Density of BN (zinc blende) as a function of biaxial strain in the (001) plane

This part of the data set records a search for the biaxial strain in the (001) plane that brings the density of BN (zinc blende) to 3.602 g/cm³, to within 0.010 g/cm³, using calculations with PET-OMat-S+D3(BJ) in UPET 0.3.1. Runs can be carried out at -1.5, 0, +1.5 and +3 % and at no other settings.

The initial run is made at 0 % and gives 3.521 g/cm³. The value so far was too low, and since stretching a crystal usually lowers its density, the search moved to -1.5 %, which gave 3.603 g/cm³.

That result lies close enough to the target of 3.602 g/cm³, and no further runs were needed. Between the runs, exactly 3.602 g/cm³ would correspond to about -1.48 %, as estimated by interpolation.